Which of 14 crystals that contain cadmium has a maximum atomic spin moment of 0.810 μB, within 0.100 μB? I calculated the maximum atomic spin moment with PBE in Quantum ESPRESSO, one candidate at a time. Before choosing, it helps to look at the mean nearest-neighbour distance of the candidates, which earlier calculations have already supplied. The table below gathers them.

```
candidate	structure	mean nearest-neighbour distance (Å)
MnZnCd2S4	Cm	2.423
MnCdO2	Pmmm	2.313
Mn2CdNi	P4/mmm	2.631
MgZnCd2Co2O6	Cm	2.010
Ba2CdOsO6	Fm-3m	2.180
CrCd2O4	I4/mmm	2.003
MnCdS2	Pmn2_1	2.454
CdFe2O4	spinel	2.079
CdCu2O3	I-4m2	2.027
Sr2CdReO6	Fm-3m	2.153
Cr2CdSe4	spinel	2.570
MgCd2Co3O6	Cm	2.002
CdCuF4	I4/mcm	2.000
MnCdTe2	P-3m1	2.958
```

In earlier results for crystals that contain cadmium, a larger mean nearest-neighbour distance is mostly paired with a larger maximum atomic spin moment. I used that pattern to decide which candidate to try.

I began with Cr2CdSe4 and got 2.885 μB. The value is too high, so the next candidate has a smaller mean nearest-neighbour distance: Sr2CdReO6, at 2.153 Å, giving 0.434 μB. A linear estimate points to a mean nearest-neighbour distance of roughly 2.217 Å. Among the remaining crystals, Ba2CdOsO6 is closest at 2.180 Å, and its result is 0.853 μB. That value is what I was looking for, so the search ends with this crystal.